In this example we had 11 crystals of space group P-3m1 and wanted to find one with a longitudinal speed of sound of 4.82 km/s, within 0.10 km/s. We calculated the longitudinal speed of sound with PET-OMat-S in UPET 0.3.1, one candidate at a time.

The mean nearest-neighbour distance of each candidate was already known from earlier calculations. We listed these values in the table below.

| candidate | mean nearest-neighbour distance (Å) |
|---|---|
| Ti4V2CN | 2.28 |
| NiPd | 2.53 |
| Co5AuSn6 | 2.56 |
| CuPd3Sn4 | 2.72 |
| CoRu2Si6 | 2.38 |
| Ta2MoC3 | 2.22 |
| Al6Cu2Pt | 2.51 |
| Mg3Sb2 | 2.90 |
| Ti2NbN3 | 2.14 |
| HfTiN2 | 2.23 |
| CuAuSn2 | 2.73 |

We used a trend seen in earlier results for crystals of space group P-3m1: those with a larger mean nearest-neighbour distance mostly had a lower longitudinal speed of sound. This guided which candidate we picked. The first candidate was HfTiN2, and its longitudinal speed of sound came out as 6.48 km/s. We were above the target. Following the rule of thumb, we tried Al6Cu2Pt, whose mean nearest-neighbour distance of 2.51 Å is larger. The result was 5.36 km/s. The last value was too high, so we looked for a larger mean nearest-neighbour distance. With 2.56 Å, Co5AuSn6 fit, and it gave 4.03 km/s. A straight line through the last two results put the target at a mean nearest-neighbour distance of about 2.53 Å. Of the candidates left, NiPd came nearest (2.53 Å), and it gave 4.86 km/s. That was close enough, and we had found the crystal we were after.